**Selection of crystals that contain tin by volume per atom**

PBE calculations in VASP are used to find, among 11 crystals that contain tin, one with a volume per atom of 24.92 Å³. A result within 0.60 Å³ counts as a match. Candidates are calculated one by one. Known values of mean atomic mass for the candidates:

| candidate | mean atomic mass (u) |
|---|---|
| Si7Ge2Sn (R3m) | 46.06 |
| Ag3Sn (Cu3Au type) | 110.58 |
| Si6Ge3SnC4 (R3m) | 39.51 |
| Nb3SnS8 (P-4m2) | 54.49 |
| SnPb2Se2S (P3m1) | 120.52 |
| Ge2Sn3C9 (R3m) | 43.53 |
| Si2GeSnSe8 (P3) | 73.27 |
| Zn2SiSnN4 (I-4) | 41.70 |
| CrMoSn4 (P6_222) | 103.80 |
| LuCoSn4 (Cmmm) | 118.12 |
| Zr2HfSnS8 (C2/m) | 61.34 |

Among crystals that contain tin, those with a higher mean atomic mass mostly have a larger volume per atom. The search uses this as a guide.

The search starts with Ge2Sn3C9. The result is 12.18 Å³. The result is below the target. The next candidate should have a higher mean atomic mass. CrMoSn4, at 103.80 u, gives 20.59 Å³. This is too low. A crystal with a higher mean atomic mass is next: LuCoSn4, with 118.12 u. It gives 22.85 Å³. The value falls short. Moving to a higher mean atomic mass, the next candidate is SnPb2Se2S (120.52 u). It gives 28.37 Å³. This search ends with no crystal found. It used four runs. The wanted mean atomic mass is expected between 118.12 u and 120.52 u, based on the results and the search rule. The candidates not yet computed all fall outside that range. The best result is 22.85 Å³, obtained for LuCoSn4.